Using UPET 0.3.1 with PET-OMAD-S, a series of runs is made to locate the pressure at which the Debye temperature of MgS (rock salt) matches 628.4 K to within 6.0 K. Only the settings 0, 5, 10 and 15 GPa are available for these runs.

The first run, at 0 GPa, gives 568.8 K. Next is 5 GPa, which gives 624.7 K. It was chosen because the first run, at an extreme of the range, gave a value below the target, so only one side of the range was left to search. This falls within tolerance, so the search is complete after two runs.